# Finding the pressure that gives a target volume per atom for Cu2ZnSnS4 (I-4)

Target: volume per atom of Cu2ZnSnS4 (I-4) equal to 20.38 Å³ within 0.20 Å³, varying pressure. Method MACE-MPA-0, code MACE 0.3.16. There are no runs outside 0, 4, 8 and 16 GPa, so intermediate settings cannot be checked.

The initial calculation at 16 GPa gives 17.34 Å³. The value so far is too low. Since pressure lowers the volume per atom, the next setting to try is 4 GPa, which gives 19.33 Å³. The last two runs, joined by a straight line, reach the target at roughly -2.3 GPa. At 0 GPa, the nearest possible setting, the result is 20.39 Å³. That is close enough to 20.38 Å³ to be within the tolerance, so no further runs are needed.